Among 10 crystals of three elements, a crystal with a maximum zone-centre phonon frequency without LO shift of 331.82 cm⁻¹ is sought, within a tolerance of 20.00 cm⁻¹. Each candidate is calculated in turn, with PET-OMAD-S in UPET.

The table below lists the mean nearest-neighbour distance of the candidates, taken from previous calculations.

\begin{tabular}{lr}
\hline
candidate & mean nearest-neighbour distance (Å) \\
\hline
GeSn2N4 (Pm) & 1.9399 \\
HfSi5Ge6 (P-4m2) & 2.4162 \\
HgRhPb4 (I422) & 2.9832 \\
Cu3Au3Bi2 (Amm2) & 2.6907 \\
InBiS2 (P2\_1/m) & 2.6376 \\
ZrPd2Si2 (I4/mmm) & 2.4651 \\
K2LiSb (Cmcm) & 3.0985 \\
Ga3In2N5 (R3m) & 1.9937 \\
Ti2AlW (P4\_2/mmc) & 2.5014 \\
Zn2TeSe (P3m1) & 2.4915 \\
\hline
\end{tabular}

The choice is guided by a trend seen in earlier results for crystals of three elements: where the mean nearest-neighbour distance is larger, the maximum zone-centre phonon frequency without LO shift is mostly lower.

First, HgRhPb4 was calculated, giving 151.46 cm⁻¹.

Too low. Following the rule of thumb, Cu3Au3Bi2 was chosen next for its smaller mean nearest-neighbour distance of 2.6907 Å, and it gave 196.14 cm⁻¹.

The value lies below the target. The next calculation was for ZrPd2Si2, which has a smaller mean nearest-neighbour distance (2.4651 Å), and the result was 548.32 cm⁻¹.

The straight line through the two latest results met the target at a mean nearest-neighbour distance of about 2.6038 Å, and InBiS2, at 2.6376 Å, was the nearest candidate left. It gave 321.45 cm⁻¹.

This identifies the crystal in question, and no further candidates were examined.